Finding the strain along [0001] under uniaxial stress that gives TiTa2NbCo8 (R3m) the wanted volume per atom

The aim here is to find the strain along [0001] under uniaxial stress at which TiTa2NbCo8 (R3m) has a volume per atom of 12.69 Å³, within 0.01 Å³. The calculations use MACE-MPA-0 in MACE. Runs exist for -1.6, -0.8, 0, +0.8 and +1.6 % and for no other settings.

Starting at −0.8 %, we get 12.66 Å³. So far the result is too low. We know that stretching a crystal usually gives it more volume, so the search moves to +0.8 %. That run gives 12.72 Å³. A linear estimate from the last two runs points to about 0.00 %. We use 0 %, the closest setting available, and get 12.69 Å³. That result is within the tolerance, which ends the search.